# Mean nearest-neighbour distance of ZrVSe4 (Pc) as a function of biaxial strain in the (001) plane

Sought: the biaxial strain in the (001) plane that gives ZrVSe4 (Pc) a mean nearest-neighbour distance of 2.5097 Å, within 0.0010 Å. All runs were made with PBEsol in the unnamed plane-wave code. No settings other than -3.6, -2.4, -1.2 and 0 % were considered in the calculations.

First, a run at 0 % is performed, giving 2.5208 Å. The next run used -2.4 %, which gave 2.5002 Å. This setting was chosen on the side indicated by physics, since stretching a crystal usually moves its atoms apart and the preceding value was too high.

The target is estimated at about -1.3 % by a straight line through the two latest runs. The nearest setting that can be used is -1.2 %, and it gives 2.5096 Å. The deviation from the target is within the tolerance. The search was therefore closed.